Crystals that contain titanium: selection of a crystal with a given transverse speed of sound

This search concerns 17 crystals that contain titanium, of which one with a transverse speed of sound within 0.100 km/s of 2.732 km/s is to be found. Each candidate is evaluated separately in SevenNet 0.13.0 with SevenNet-0. The following values of mean nearest-neighbour distance were taken from earlier calculations on the candidates.

| candidate | mean nearest-neighbour distance (Å) |
|---|---|
| HfTiTa2N4 (P2/m) | 2.1773 |
| TiRu (CsCl type) | 2.6722 |
| ZrTiMoN3 (P3m1) | 2.1652 |
| Ti3Nb2N5 (R-3m) | 2.1561 |
| TiWC2 (P4/mmm) | 2.1210 |
| TiAl2Ag (P4/mmm) | 2.8140 |
| BaSr2Ti3O9 (P-3m1) | 2.1450 |
| TiNiSb (half-Heusler) | 2.5776 |
| SrTi2PbO6 (I4mm) | 2.0275 |
| HfTiO (P2/m) | 2.1858 |
| Ti4SN4O (Cm) | 1.9271 |
| Na3Ti2CoO6 (C2/m) | 2.1016 |
| TiGe2SnO8 (Cmmm) | 1.9407 |
| TiNbAlMo (F-43m) | 2.7733 |
| TiSiO4 (P-42_1m) | 1.8162 |
| Ti4NbN5 (Immm) | 2.1232 |
| TiTl2F6 (P-3m1) | 2.1444 |

The choice of candidates is guided by earlier results for crystals that contain titanium, in which a larger mean nearest-neighbour distance mostly goes with a lower transverse speed of sound.

The search begins with TiAl2Ag, giving 2.199 km/s. To bring the value up, the next pick had a smaller mean nearest-neighbour distance. It was TiRu, whose mean nearest-neighbour distance was 2.6722 Å, and the result was 2.468 km/s. A straight line through the last two results put the target at a mean nearest-neighbour distance of about 2.5330 Å. Of the remaining candidates, TiNiSb came nearest (2.5776 Å) and gave 2.468 km/s. Being below the target, the result points to a smaller mean nearest-neighbour distance. For HfTiO (mean nearest-neighbour distance 2.1858 Å), the calculation gave 2.772 km/s. The target of 2.732 km/s is thereby met within the tolerance, and this crystal is identified as the one sought.